The density of Bi2O3 (P-3m1) depends on the pressure. The aim is a value of 10.02 g/cm³, within 0.02 g/cm³. The runs use PBE+D4 in CP2K. Calculations are available only at 0, 1.5, 3 and 4.5 GPa.

The starting point is 0 GPa. There the value is 9.89 g/cm³.
A result that is too low calls for a change of setting. The change is chosen because pressure raises the density. 1.5 GPa is taken next. It yields 10.01 g/cm³.
This is within the tolerance. The search ends here.